Which of 12 crystals that contain indium has an effective hole mass of 0.905 mₑ, within 0.020 mₑ? We calculate the effective hole mass one candidate at a time with rev-vdW-DF2 in VASP. We start from the band gap of each candidate, which earlier calculations provide. These values appear in the table below.

```
candidate	structure	band gap (eV)
AlGa4InN6	P3m1	0.9
GaIn7S8	Cm	0.6
Ga3In5S8	Cm	0.8
Ga5In3Se6S2	P3m1	0.6
In6TeSe2S3	Cm	0.3
GaInBN3	Cmcm	0.7
GaInAsCl	R3m	0.9
In4Se3S	Cm	0.3
GaIn3Se2S2	R3m	0.3
Mg2In2Te2S3	P-3m1	1.0
GaInS2	P3m1	0.8
AlInBN3	Cmcm	1.2
```

Among crystals that contain indium, a larger band gap mostly goes with a larger effective hole mass, according to earlier results. This guides which candidate we try.

We begin with In6TeSe2S3 and obtain an effective hole mass of 0.121 mₑ.

Too low, so we pick Mg2In2Te2S3, with a larger band gap of 1.0 eV, and get 0.251 mₑ.

The result is too low. Next comes AlInBN3, whose band gap is larger at 1.2 eV, and it yields 0.900 mₑ.

This crystal meets the target of 0.905 mₑ, so the search ends after three runs.